### Searching crystals of space group P2 for a target band gap

Below, 13 crystals of space group P2 are examined one at a time until one has a band gap within 0.20 eV of 1.96 eV. Each band gap is calculated with PBE in CP2K. The atomic positions and cell shapes were taken from a prior relaxation with PBEsol. Before the search, we already know the mean atomic mass of each candidate, as listed below.

| candidate | mean atomic mass (u) |
|---|---|
| MgCdW2O8 | 52.70 |
| TiSiO4 | 23.32 |
| Zn2TeSe | 84.33 |
| ZrTaWMoSi8 | 64.72 |
| Hg2TeSe | 151.94 |
| YScTaNbO8 | 44.64 |
| HfNbMo2O8 | 49.27 |
| K5NaSb2O8 | 36.87 |
| Cd2TeSe | 107.85 |
| Sc5AlIn2N8 | 37.09 |
| Y2TaNbO8 | 48.30 |
| WGePbO6 | 62.18 |
| SiSn3O8 | 42.68 |

The choice is guided by what earlier results show for crystals of space group P2: where the mean atomic mass is higher, the band gap is mostly smaller.

1. We start with Hg2TeSe. Its band gap is 0.41 eV.
2. Since the value falls short of the target, Cd2TeSe was taken next because of its lower mean atomic mass of 107.85 u. The result is 0.19 eV.
3. Cd2TeSe moves the result away from the target, against what its mean atomic mass would suggest. The search continues with this in mind. Since the value falls short of the target, ZrTaWMoSi8 was taken next because of its lower mean atomic mass of 64.72 u. The result is 0.00 eV.
4. With ZrTaWMoSi8 the value moved the wrong way, despite its mean atomic mass. Other factors matter too, and the search goes on. Since the value falls short of the target, K5NaSb2O8 was taken next because of its lower mean atomic mass of 36.87 u. The result is 1.89 eV.

This is the crystal we were looking for, and the search ends here.